Finding the share of Sc replaced by Bi at which Sc2GeTe2Se2 (Pmm2) reaches a target lattice parameter b

The task is to bring the lattice parameter b of Sc2GeTe2Se2 (Pmm2) to 5.80 Å, within 0.02 Å, by changing the share of Sc replaced by Bi. Each run is a MACE-MPA-0 calculation in MACE 0.3.16. The choice is limited to 0, 25, 50, 75 and 100 %. A run at a setting in between is not possible.

At 75 %, the first run gives 6.04 Å.

This lies above the target. A second run at 25 % shows the direction. It gives 5.80 Å. This is close enough to 5.80 Å. The search ends after two runs.